**Matching a set substitution energy within germanium-doped crystals**

Among 8 germanium-doped crystals, a substitution energy of -1.16 eV (tolerance 0.08 eV) is sought. Each candidate is calculated in turn with MACE-MPA-0 using MACE 0.3.16. The table lists the distance to the site's neighbours of every candidate, taken from earlier calculations.

```
candidate	crystal structure	defect	mean distance to neighbours (Å)
GaB2P3	I-4m2	Ge-doped, cell of 30 atoms	2.0403
Ca3PCl3	Pm-3m	Ge-doped, cell of 28 atoms	2.9109
Nb3In	Pm-3n	Ge-doped, cell of 32 atoms	2.8672
Sc4GaN5	R-3m	Ge-doped, cell of 40 atoms	2.1164
Si3SnO8	C2/m	Ge-doped, cell of 36 atoms	1.9061
Al4GaInN6	P3m1	Ge-doped, cell of 36 atoms	1.9236
Fe5SiB2	I4/mcm	Ge-doped, cell of 32 atoms	2.4241
ZrHfSi2O8	I-4	Ge-doped, cell of 24 atoms	1.7802
```

Among germanium-doped crystals, a larger distance to the site's neighbours mostly goes with a lower substitution energy, according to earlier results. The search uses this.

1. Starting with Ge-doped Sc4GaN5 gives a substitution energy of 1.00 eV.
2. To bring the value down, Ge-doped Nb3In is taken next, with a larger distance to the site's neighbours of 2.8672 Å. It gives -1.20 eV.

This is the crystal that was looked for, after two runs.